## Which share of Ge replaced by Si puts the longitudinal speed of sound of SrGaGeH (P3m1) where we want it

The question is at which share of Ge replaced by Si the longitudinal speed of sound of SrGaGeH (P3m1) reaches 4.8 km/s, within 0.1 km/s. I answered it with PBEsol calculations in VASP. The settings available are 0, 33.3, 66.7 and 100 %. No other values can be run.

The run at 66.7 % is the starting point, and it yields 5.0 km/s. Too high, but a single run doesn't show the trend. A second run at 33.3 % gives 4.8 km/s. That is within the tolerance, so the search stops here.